**Which of the films that contain carbon has the wanted electron affinity**

The task is to find, among 12 films that contain carbon, one with an electron affinity of 3.98 eV ± 0.09 eV. Candidates are calculated one by one with PBEsol in VASP 6.6.1. Earlier calculations provide the band gap of every candidate. The table shows them.

| candidate | crystal structure | film | band gap (eV) |
|---|---|---|---|
| KCSN(010) | Pbcm | 6.6 Å | 4.34 |
| VGaC2(11-20) | R3m | 9.9 Å | 0.57 |
| Si2GeC(100) | Pmn2_1 | 8.4 Å | 0.32 |
| VInC2(11-20) | R3m | 10.2 Å | 0.31 |
| NaC(110) | I4_1/acd | 4.7 Å | 3.81 |
| TiSiC2(11-20) | P6_3mc | 6.4 Å | 0.83 |
| BaMgC2O6(11-20) | R-3m | 7.5 Å | 3.83 |
| ScAlTeC(11-20) | R3m | 15.2 Å | 0.46 |
| RbAsC2N2(100) | – | 9 Å, As at the surface | 2.30 |
| GeSiC2(11-20) | R3m | 6.3 Å, H-capped | 2.46 |
| KSeCN(010) | Pbcm | 10.0 Å | 3.66 |
| LiC(010) | Immm | 7.2 Å | 2.51 |

In films that contain carbon, band gap and electron affinity mostly move in opposite directions, according to earlier results. So a larger band gap points to a smaller electron affinity. This guides the choice.

The first calculation, for KSeCN(010), gives 1.93 eV. The value is too low. So the next pick is VGaC2(11-20), whose band gap is smaller, at 0.57 eV. It gives 3.95 eV. This is the crystal that was sought. The search ends.